**Sc4InN5 (I4/m): biaxial strain in the (001) plane needed for a given mean nearest-neighbour distance**

At which biaxial strain in the (001) plane does Sc4InN5 (I4/m) have a mean nearest-neighbour distance of 2.196 Å? Tolerance 0.002 Å. Runs use PET-OMat-S in UPET 0.3.1. We can compute at -1.5, -0.75, 0, +0.75 and +1.5 % and at no other settings.

First calculation at 0 % gives 2.217 Å. The result is too high. From physics, stretching a crystal usually moves its atoms apart. So the search goes to -1.5 %. It gives 2.195 Å. The result is within the tolerance. The search is finished after two runs.